The aim is to find, among 12 films with (11-20) faces, one with an electron affinity of 2.618 eV to within 0.100 eV. I compute the electron affinity for one candidate at a time using PW91 in GPAW 26.7.0. The structures used here had been relaxed beforehand with PBEsol, a different method.

Earlier calculations give the band gap for each candidate, as summarised below.

| candidate | crystal structure | film | band gap (eV) |
|---|---|---|---|
| MgTiNi2Bi2(11-20) | R3m | 4.3 Å | 0.29 |
| GaInSbP(11-20) | R3m | 8.4 Å | 0.91 |
| GeTe(11-20) | R3m | 6.2 Å | 0.46 |
| LiTaO3(11-20) | R3c | 5.1 Å | 3.79 |
| TiSiC2(11-20) | P3m1 | 6.5 Å | 0.85 |
| ScGaN2(11-20) | P3m1 | 8.4 Å | 1.86 |
| GaInBP3(11-20) | P3m1 | 3.7 Å | 1.68 |
| Zn2SeS(11-20) | R3m | 7.8 Å | 2.21 |
| Li2HCl(11-20) | R-3m | 5.0 Å | 3.36 |
| BeO(11-20) | wurtzite | 13.5 Å | 6.03 |
| InCuO2(11-20) | R3m | 3.4 Å | 0.86 |
| AlGaO3(11-20) | R3c | 9.8 Å | 2.32 |

Since earlier results for films with (11-20) faces mostly pair a larger band gap with a smaller electron affinity, I use the band gap to pick which candidate to try. I begin with Li2HCl(11-20) and find an electron affinity of 1.747 eV. With the result below the target, I move to ScGaN2(11-20), whose band gap of 1.86 eV is smaller. The calculation gives 2.571 eV. ScGaN2(11-20) reaches the target with 2.571 eV, after two runs in total.